The task: find the pressure that gives ScInO3 (R32) a mean nearest-neighbour distance of 2.096 Å, within 0.001 Å. We use PBEsol in VASP 6.6.1. The available runs use 0, 2, 4, 6 and 8 GPa, and nothing lies in between.

We start at 6 GPa and obtain 2.074 Å. So far the value is too low. We know that pressure usually brings the atoms closer together. This points to 4 GPa as the next setting, and it yields 2.081 Å.

Drawing a straight line through the last two results, we expect the target at about -0.3 GPa. The closest setting we can use is 0 GPa, which yields 2.096 Å. That is close enough to the target of 2.096 Å, and the search ends here.